We want the pressure that brings the mean nearest-neighbour distance of CaS (rock salt) to 2.82 Å, to within 0.01 Å. Calculations with PBEsol in VASP are used to find it. Runs are limited to 0, 1, 2 and 4 GPa, and no other setting can be chosen.

At 1 GPa, the first calculation gives 2.80 Å.

So far the result is too low, and pressure usually brings the atoms closer together. The search therefore moves to 0 GPa, on the side that corrects this, and obtains 2.82 Å.

This meets the target within the tolerance, and the search is complete after two runs.